Calculations with GPAW 26.7.0, using WC, are employed to determine the pressure at which the volume per atom of HfSnO4 (Cmmm) equals 12.075 Å³ to within 0.020 Å³. Calculations are, however, available only at 0, 2.5, 5 and 7.5 GPa, so the answer must be drawn from these settings alone.

A first calculation at 0 GPa produces 12.361 Å³.
It is known that pressure lowers the volume per atom. As the result obtained so far is too high, the search moves accordingly to 5 GPa, where the value is 12.081 Å³.
This falls within the tolerance, and the search concludes after two runs.